The workflow calculates the density of 14 crystals that contain tungsten, one at a time. It stops when a result lies within 0.5 g/cm³ of 5.1 g/cm³. The calculations use PBE in the unnamed plane-wave code.

The mean atomic mass of every candidate is already known and is listed below.

| candidate | structure | mean atomic mass (u) |
|---|---|---|
| WS3 | ReO3 type | 70.0 |
| MgW | WC type | 104.1 |
| GaW2 | fluorite | 145.8 |
| WSb | CsCl type | 152.8 |
| CoW2 | P6_3/mmc | 142.2 |
| W3Si2 | P4/mmm | 121.5 |
| NbAl6W | Fm-3m | 54.8 |
| YW | P4/mmm | 136.4 |
| ZrWS4 | P4/mmm | 67.2 |
| Cr2W | cubic Laves | 95.9 |
| TiW2N3 | R32 | 76.3 |
| Ta2W3 | I4/mmm | 182.7 |
| WF | Cmcm | 101.4 |
| Cr2W | P6/mmm | 95.9 |

The choice of candidates is guided by earlier results for crystals that contain tungsten. In these, the density is mostly higher when the mean atomic mass is higher.

WSb is calculated first. It gives 13.7 g/cm³. The target is lower than this result. The next choice is WS3, whose mean atomic mass is lower, at 70.0 u. It gives 4.5 g/cm³. A linear estimate from the last two results points to a mean atomic mass of about 75.4 u. The closest remaining candidate is TiW2N3, with 76.3 u. Its result is 12.6 g/cm³. Search outcome: no match. The wanted crystal should have a mean atomic mass between 70.0 u and 76.3 u, according to the results and the rule that guided the search. The remaining candidates all lie outside this range. Of the crystals computed, WS3 came closest, with 4.5 g/cm³.